### The biaxial strain in the (100) plane at which SiGeAs2O (Cc) reaches the wanted minimum direct gap

The aim was a minimum direct gap of 0.882 eV for SiGeAs2O (Cc), within 0.009 eV, by adjusting the biaxial strain in the (100) plane. All runs were PBEsol calculations in VASP 6.6.1. The calculations can only be run at -3.6, -2.4, -1.2 and 0 %.

The first run, at 0 %, gave 0.934 eV. The first run used a setting at one end of the range, and its result was too high. That leaves only the settings on one side, so I tried -2.4 % next, which gave 0.822 eV. Fitting a straight line to the last two runs points to about -1.1 %. The run at -1.2 %, as close to that as the settings allow, gave 0.885 eV. That falls within the tolerance, so no further runs were needed.